## Dependence of the minimum direct gap of Cs2O (R-3m) on thickness of a film with (11-20) faces

For Cs2O (R-3m), the thickness of a film with (11-20) faces is adjusted until the calculated minimum direct gap lies within 0.01 eV of 1.06 eV. All runs use r2SCAN in the unnamed code. Runs can be performed at 4.1, 6.2, 8.2 and 10.3 Å, and at no other setting.

The search begins at 8.2 Å, where the value obtained is 1.14 eV.

Too high. With one point the direction is undetermined, so the next run is at 4.1 Å: 1.06 eV.

The tolerance is met, and no further runs are needed. The search took two runs.